### Which of the crystals of space group Pmm2 that contain copper has the wanted density

Which of 11 crystals of space group Pmm2 that contain copper has a density of 7.47 g/cm³, within 0.20 g/cm³? The density is calculated for one candidate at a time, with PBE in GPAW.

The candidates and their known mean atomic masses are listed below.

```
candidate    mean atomic mass (u)
TiNbCu2                     66.97
Cu6SnSb                     77.72
ScCuSeO                     50.87
Cu2Ag2BrCl3                 66.14
CoNiCuPd                    71.90
ScCuSO                      39.14
Ni3Cu2AgBi2                103.63
Ni3Cu3Sn2                   75.52
CuRu3                       91.69
NiCu2Pt                     95.22
ScCuTeO                     63.03
```

For crystals of space group Pmm2 that contain copper, earlier results link the mean atomic mass and the density. A higher mean atomic mass mostly means a higher density. The choice of candidates follows this rule. First, NiCu2Pt is calculated. The result is 12.38 g/cm³. This is too high, so the next candidate has a lower mean atomic mass: ScCuTeO, with 63.03 u. It gives 5.64 g/cm³. The last two results, on a straight line, put the target near 71.77 u in mean atomic mass. The nearest remaining candidate, CoNiCuPd (71.90 u), gives 9.62 g/cm³. A straight line through the last two points suggests a mean atomic mass of about 67.11 u. The candidate left that comes nearest is TiNbCu2, with 66.97 u. It gives 7.44 g/cm³. The result is close enough to the target of 7.47 g/cm³. This crystal is the answer, found after four runs.